Here is a search problem. For Ba2Ag2SeC (P-6m2), at which pressure does the lattice parameter c come to 8.90 Å within 0.01 Å? The runs use PBEsol in VASP 6.6.1. For this exercise, a calculation can be done at 0, 0.5, 1 and 1.5 GPa, but not in between or beyond these values.

At 1.5 GPa, the first calculation gives 8.75 Å. The value so far is too low. Since pressure usually shortens the lattice parameters, the next setting should be 1 GPa. It gives 8.79 Å. Drawing a straight line through the last two points, we expect the target near −0.38 GPa. We run the closest setting, 0 GPa, and get 8.90 Å. This is within the tolerance, so the search ends here.

To keep track of the steps, the following table gives each run in turn, starting with the first.

| pressure (GPa) | c (Å) |
|---|---|
| 1.5 | 8.75 |
| 1 | 8.79 |
| 0 | 8.90 |